**The share of Si replaced by Ge at which SiC (zinc blende) reaches a target shear modulus**

To find where the shear modulus of SiC (zinc blende) equals 166.5 GPa within 2.0 GPa, we vary the share of Si replaced by Ge and calculate each setting with PBE in VASP. We compute this quantity only at 0, 25, 50, 75 and 100 %.

At 0 %, the calculation yields 187.0 GPa. Because the first run sits at an extreme setting and its value exceeds the target, every remaining candidate lies on one side. The next run uses 25 % and yields 175.2 GPa. Drawing a straight line through the two latest results places the target at about 43 %. At the nearest setting, 50 %, we find 165.2 GPa. With 165.2 GPa at 50 %, the result matches the target of 166.5 GPa, and the search takes three runs.